Among 15 crystals that contain tantalum, we look for a bulk modulus of 177.4 GPa, give or take 7.0 GPa. The candidates are calculated one after another using PET-OMat-S in UPET 0.3.1. From earlier calculations we already know the mean nearest-neighbour distance of each candidate:

| candidate | structure | mean nearest-neighbour distance (Å) |
|---|---|---|
| TaV4RuO12 | Cmmm | 1.9516 |
| Ta2Nb | P-3m1 | 2.8447 |
| Ta6NbC7 | Immm | 2.2314 |
| Ta3Nb2VN6 | P-6 | 2.0736 |
| TaN | rock salt | 2.2094 |
| Ta2W3CN4 | P-6m2 | 2.1918 |
| TaNbAl12W2 | Pmmm | 2.7110 |
| Hf3Ta5N8 | Pmm2 | 2.2175 |
| TaAlCu2 | P4mm | 2.5844 |
| TaNb4N5 | P-6m2 | 2.2387 |
| HfTaSiGe | Pmn2_1 | 2.6339 |
| Ta5WC2N4 | Cm | 2.0851 |
| TiTaNbCo9 | P4mm | 2.5429 |
| TaVIr | Pnma | 2.5024 |
| Ta2Ag | I4/mcm | 2.6808 |

In earlier results for crystals that contain tantalum, mean nearest-neighbour distance and bulk modulus mostly move in opposite directions: a larger mean nearest-neighbour distance tends to mean a lower bulk modulus. For Ta2W3CN4, the first candidate, we obtain 335.3 GPa. With the result above the target, the next choice is Ta2Nb, which has a larger mean nearest-neighbour distance of 2.8447 Å. Its result is 179.3 GPa. This is close enough, so the search ends with this crystal after two runs.